We want to know at which pressure the lattice parameter c of SrZn2Ge2 (I4/mmm) comes to 10.55 Å, allowing 0.01 Å either way. PBEsol calculations in SIESTA will tell us. The settings you can choose from are 0, 0.5, 1 and 1.5 GPa, and nothing in between can be run.

The first run, at 0 GPa, gives 10.64 Å. So far the value is too high. Since pressure usually shortens the lattice parameters, the next run uses 1 GPa, which gives 10.58 Å. Fitting a straight line through the last two runs gives about 1.50 GPa for the target. The next run is therefore at 1.5 GPa, the nearest available setting, and gives 10.55 Å. This is within the tolerance, so the search ends here.